# Finding the pressure at which SiGe (Cm) reaches a chosen density

The task is to find the pressure at which SiGe (Cm) has a density of 3.675 g/cm³, allowing a deviation of 0.008 g/cm³. To do so, we perform calculations with optB88-vdW in CP2K. The available settings are limited to 0, 1, 2 and 3 GPa, and the answer must be sought among these.

We begin at 0 GPa and obtain 3.623 g/cm³. Our result is too low, and we use what is known to decide the next step. As pressure raises the density, the appropriate setting is 1 GPa. With it we obtain 3.678 g/cm³. This is within the tolerance of the target, so the search ends here after two runs. Interpolation between the runs places the exact value of 3.675 g/cm³ at about 0.95 GPa.